Finding which of the 9 crystals of space group Pmm2 that contain carbon has a bulk modulus of 127.81 GPa, within 6.00 GPa, meant calculating the candidates one after the other, which I did with PET-OMat-S in UPET 0.3.1.

For each candidate, the formation energy is known from earlier calculations. Here they are:

```
candidate   formation energy (eV/atom)
ZrTa3C4                         -0.187
Si5Ge2SnC4                       0.285
Ta3Nb3C2N4                      -0.909
TaNbC2                          -0.186
Ta2Nb2CN2                       -0.844
Si3GeC2                          0.175
HfSi5Ge2C4                       0.127
TaWSiC                          -0.044
LaYNi2C4                        -0.337
```

For crystals of space group Pmm2 that contain carbon, earlier results show the formation energy and bulk modulus mostly move in opposite directions: where the formation energy is higher, the bulk modulus is mostly lower. That guided the choice.

I started with LaYNi2C4, whose bulk modulus came out at 144.85 GPa. That is too high, so next I took a crystal with a higher formation energy: ZrTa3C4, whose formation energy is -0.187 eV/atom. It gave 246.95 GPa. Contrary to the rule of thumb, ZrTa3C4 took the value further from the target, which shows that the formation energy does not decide everything. The search went on nonetheless. Being too high, the result pointed to a crystal with a higher formation energy. That was Si5Ge2SnC4, at 0.285 eV/atom, with a result of 129.55 GPa. That makes this crystal the one being looked for, and the search stops here.